Among 13 sheets that contain zirconium, we look for one whose work function lies within 0.040 eV of 5.794 eV. The calculations use GPAW 26.7.0 at the PBEsol level, one candidate at a time.

For reference, the table below lists the mean nearest-neighbour distance of every candidate, taken from earlier calculations.

| candidate | mean nearest-neighbour distance (Å) |
|---|---|
| ZrTe2 | 2.8953 |
| ZrTi3TeSe7 | 2.5578 |
| Zr2WSnSe8 | 2.5908 |
| Zr3TiSe8 | 2.6086 |
| Zr3SnS8 | 2.5551 |
| ZrHfTe2Se2 | 2.7217 |
| ZrVS4 | 2.4075 |
| Zr2Se3S | 2.5979 |
| ZrPbPBr | 2.6528 |
| ZrHfSe10 | 2.5452 |
| ZrHfTiSe6 | 2.5862 |
| ZrTiPTe2 | 2.6351 |
| ZrHf2TiTeSe7 | 2.6240 |

The choice of candidate is guided by earlier results for sheets that contain zirconium: in these, the mean nearest-neighbour distance and work function mostly move in opposite directions, so a larger mean nearest-neighbour distance points to a smaller work function.

The calculation for Zr3TiSe8, the first candidate, yields a work function of 5.334 eV. As the value falls short of the target, a crystal with a smaller mean nearest-neighbour distance is chosen next. This is ZrHfSe10, at 2.5452 Å, and the result is 4.950 eV. Unexpectedly, ZrHfSe10 moves the result away from the target, indicating that more than the mean nearest-neighbour distance is at work. Further candidates are therefore calculated. As the value falls short of the target, a crystal with a smaller mean nearest-neighbour distance is chosen next. This is ZrVS4, at 2.4075 Å, and the result is 5.781 eV. With this result inside the tolerance, the crystal sought has been found.